The task is to bring the volume per atom of TaSiSnC (Pmm2) to 16.834 Å³, within 0.060 Å³, by changing the pressure. Each run is a PBE calculation in CP2K 2026.2. We can only run the calculation at 0, 2.5, 5, 7.5 and 10 GPa. No other settings are available.

We begin with 0 GPa and obtain 17.229 Å³.

With the value too high, and knowing that pressure lowers the volume per atom, we choose 2.5 GPa. This run gives 16.867 Å³.

It is within the tolerance. So two runs were enough to reach the target.